Screening crystals of space group P3m1 for a given effective hole mass

Among 12 crystals of space group P3m1, one with an effective hole mass of 0.386 mₑ, within 0.009 mₑ, is sought. Calculations use PBEsol+D3(BJ) in GPAW, for one candidate at a time.

Earlier calculations provide the band gap for each candidate, as listed in the table.

```json
[
  {"candidate": "GaBSbP", "band gap (eV)": 0.58},
  {"candidate": "Zn2BeSeS2", "band gap (eV)": 2.12},
  {"candidate": "BeCdSeS", "band gap (eV)": 1.01},
  {"candidate": "AlGa2Sb3", "band gap (eV)": 0.48},
  {"candidate": "CaZn2SeS2", "band gap (eV)": 1.66},
  {"candidate": "Ga2InP3", "band gap (eV)": 1.06},
  {"candidate": "Zn2CdSeS2", "band gap (eV)": 1.33},
  {"candidate": "Al3SbAsP", "band gap (eV)": 0.36},
  {"candidate": "AlGa2P3", "band gap (eV)": 1.44},
  {"candidate": "Al5GaAs3P3", "band gap (eV)": 1.17},
  {"candidate": "AlIn2AsP2", "band gap (eV)": 0.78},
  {"candidate": "MgZn2SeS2", "band gap (eV)": 1.85}
]
```

Among crystals of space group P3m1, earlier results link a larger band gap to a larger effective hole mass in most cases. This guides the search. Zn2CdSeS2 is calculated first. It gives 0.282 mₑ. The value falls short of the target. A larger band gap is called for. MgZn2SeS2 has 1.85 eV and gives 0.343 mₑ. The result is too low. We turn to a larger band gap and choose Zn2BeSeS2 (2.12 eV). It yields 0.381 mₑ. This is the crystal that was sought.